**Finding the strain along [110] under uniaxial stress at which MgZnO2 (P4/mmm) reaches a target density**

To locate the strain along [110] under uniaxial stress at which MgZnO2 (P4/mmm) attains a density of 5.105 g/cm³ within 0.005 g/cm³, we performed PET-OMat-S calculations in UPET 0.3.1 at several settings. Only the settings -3, -1.5, 0, +1.5 and +3 % are admissible in the runs, which means that the search proceeds over these values alone.

A first calculation at 0 % gives a value of 5.081 g/cm³. As the current result is too low and stretching a crystal usually lowers its density, the search continues on the side this indicates, with -3 %. That run gives 5.127 g/cm³. Drawing a straight line through the two most recent results, we estimate that the target is reached near -1.6 %. We therefore run at -1.5 %, the closest available setting, and obtain 5.106 g/cm³. That is close enough to the target, so the search stops at this point, having taken three runs.